Task: find the thickness of a film with (110) faces at which the ionisation energy of Mg3BN3 (P4/mmm) reaches 3.867 eV, within 0.030 eV. Calculations use r2SCAN in VASP. The calculations cover 4.4, 6.5, 8.7 and 10.9 Å. No other settings are available.

We begin at 10.9 Å and get 3.771 eV. Too low on the first run, which used an end setting. The remaining settings all lie on one side. Next: 6.5 Å. Result: 3.967 eV. Bracket: 6.5 Å to 10.9 Å. Next setting inside the bracket: 8.7 Å. Result: 3.884 eV. This falls within the tolerance, and the search is done.